# Finding a crystal with a set minimum direct gap among crystals that contain rubidium

This search covers 10 crystals that contain rubidium. It looks for a minimum direct gap of 6.54 eV, within 0.20 eV. Each run is a PBEsol calculation in VASP 6.6.1 for a single candidate. Structures were not relaxed in this step. They had been relaxed beforehand with PBE. The candidates and their known mean atomic masses are as follows.

```
candidate,structure,mean atomic mass (u)
RbAg3O2,P-3m1,73.51
Rb2GeS3,C2/m,56.62
Cs2RbSn3I9,P-3m1,123.30
Rb2WO4,spinel,59.82
Cs3RbPt2Cl12,P-4m2,72.21
RbCa2Nb3O10,P4/mmm,37.77
Rb2TeCl6,Fm-3m,56.80
Cs2RbPb3I9,P-3m1,141.00
Rb3NaMg4F12,Im-3m,30.23
RbCuTe,P4/nmm,92.20
```

Among crystals that contain rubidium, a higher mean atomic mass mostly goes with a smaller minimum direct gap. Earlier results show this. The search uses it as a guide.

The search starts with RbCuTe. The calculated minimum direct gap is 0.52 eV. The result falls short. The search moves to a lower mean atomic mass. The candidate is RbCa2Nb3O10, at 37.77 u. The result is 2.03 eV. Too low. The next pick is Rb3NaMg4F12, whose mean atomic mass is lower, at 30.23 u. It gives 6.50 eV. The tolerance is met. This crystal is the result of the search.